This record addresses the following question: at which biaxial strain in the (0001) plane does the minimum direct gap of AlGa4InP6 (R3) reach 1.471 eV, within 0.030 eV? The answer is determined by calculations with PBEsol in the unnamed code. The search is restricted to the computed settings, namely -2, -1, 0, +1 and +2 %.

The first run, at +1 %, gives 1.089 eV.

The value is lower than required. A second run, at +2 %, is needed to see which way it changes, and it gives 0.918 eV.

A linear estimate from the last two results places the target near −1.2 %. The closest setting, −1 %, gives 1.367 eV.

On a straight line through the last two results, the target lies at approximately −1.7 %. At −2 %, the closest available setting, the value is 1.478 eV.

This value lies within the tolerance of the target, and the search stops after four runs.

For reference, every run described above is collected in the table below, in chronological order.

```
strain (%)  minimum direct gap (eV)
1                             1.089
2                             0.918
−1                            1.367
−2                            1.478
```